We determine the number of layers at which the minimum direct gap of Ge2SeS (Pmc2_1) reaches 1.842 eV within 0.030 eV, using GLLB-SC calculations in GPAW 26.7.0. Structural relaxation was performed with rev-vdW-DF2 before the property calculations. Calculations are available only at the following settings: 1, 2, 3 and 4 layers.

At 4 layers, the initial calculation yields 1.614 eV. An extreme setting was tried first. Its result was too low, which leaves only the settings on one side of it. Of these, 3 layers is run next and gives 1.824 eV. This meets the target of 1.842 eV within tolerance, and the search stops.